# Adjusting the biaxial strain in the (001) plane to obtain the required mean nearest-neighbour distance in Mg10InTl (C2)

Using VASP 6.6.1 with r2SCAN, a series of runs is made to locate the biaxial strain in the (001) plane at which the mean nearest-neighbour distance of Mg10InTl (C2) matches 3.120 Å to within 0.004 Å. It should be borne in mind that the workflow permits runs at -3.6, -2.4, -1.2 and 0 % alone.

The search begins at 0 %, where the value is 3.132 Å.

It is known that stretching a crystal usually moves its atoms apart. With the present value too high, the search therefore moves to -1.2 %, which returns 3.123 Å. The target is reached to within tolerance, and the search ends.